I looked for a crystal with a minimum direct gap of 1.83 eV, within 0.06 eV, among 10 crystals of space group R3m that contain sulfur, working through them one at a time with PBEsol in FLEUR. The crystal structures themselves had been relaxed beforehand with PBE+D3(BJ). I started from the known mean atomic mass of each candidate, listed in the table below.

```
candidate	mean atomic mass (u)
WSeS	98
GaInS2	62
GaInSeS	74
WS2	83
MoS2	53
SbAsTe2S	97
BiSbTe2S	124
BiSbS3	85
Al2SeS	41
InS	73
```

In earlier results for crystals of space group R3m that contain sulfur, the ones with a higher mean atomic mass mostly have a smaller minimum direct gap, so I picked candidates with that in mind.

To begin with I took GaInSeS, which gave 0.44 eV. Being too low, the result pointed to a crystal with a lower mean atomic mass. That was Al2SeS, at 41 u, with a result of 2.35 eV. The last two results, joined by a straight line, point to a mean atomic mass of about 50 u. Among the remaining crystals MoS2 is closest, with 53 u, and it gave 1.77 eV. This is therefore the crystal the search was meant to find, reached after three runs.